This section searches for the biaxial strain in the (0001) plane at which Ba3SrNb2O9 (P6_3/mmc) has a mean nearest-neighbour distance of 2.150 Å, within 0.001 Å. The runs use PBEsol in VASP 6.6.1. The data set covers 0, +1, +2 and +3 % and no intermediate settings.

Starting at 0 % gives a value of 2.146 Å. It is known that stretching a crystal usually moves its atoms apart. With the current value too low, the next setting is +1 %, and it gives 2.150 Å. That result is close enough to 2.150 Å, and the search stops after two runs.